**Candidates for a given density among crystals of space group P3m1 that contain silver**

It is to be found which of 10 crystals of space group P3m1 that contain silver reaches a density of 4.9 g/cm³ to within 0.3 g/cm³. For this, PBE calculations in Quantum ESPRESSO are run on one candidate at a time. Known values of the mean atomic mass are available for every candidate, as listed here.

| candidate | mean atomic mass (u) |
|---|---|
| AgRhRu2 | 103 |
| LaAgSeO | 85 |
| LaAgTeO | 98 |
| LaAgSO | 74 |
| InCuAg | 95 |
| Al3CuAg | 50 |
| Cu2AgRu | 84 |
| InCuAgPd3 | 101 |
| InAgAuPd3 | 123 |
| ZnAg2GeH8 | 30 |

Among crystals of space group P3m1 that contain silver, a higher mean atomic mass has mostly been found together with a higher density in earlier results. The choice of the next candidate is guided by this.

1. A first calculation was made for InAgAuPd3, giving 12.1 g/cm³.
2. The last result lies above the target, which points to a crystal with a lower mean atomic mass. Al3CuAg, at 50 u, produces 5.1 g/cm³.

The target of 4.9 g/cm³ is met by this crystal, so the search is ended here.